## Strain along [0001] under uniaxial stress as a control parameter for the density of Ti9Nb (P-6m2)

The question addressed here is at which strain along [0001] under uniaxial stress the density of Ti9Nb (P-6m2) reaches 5.16 g/cm³, within 0.01 g/cm³. It is answered by PBEsol calculations in VASP. The available runs are restricted to -3, -1.5, 0, +1.5 and +3 %, and no intermediate settings can be computed.

The initial run is made at 0 % and yields 5.19 g/cm³.

The current value is too high. It is known that stretching a crystal usually lowers its density. The search therefore moves to +3 %, which yields 5.13 g/cm³.

Linear estimation from the last two results places the target near +1.5 %. The closest setting available is +1.5 %, where the value is 5.16 g/cm³.

The result is within the tolerance, so the search is complete after three runs.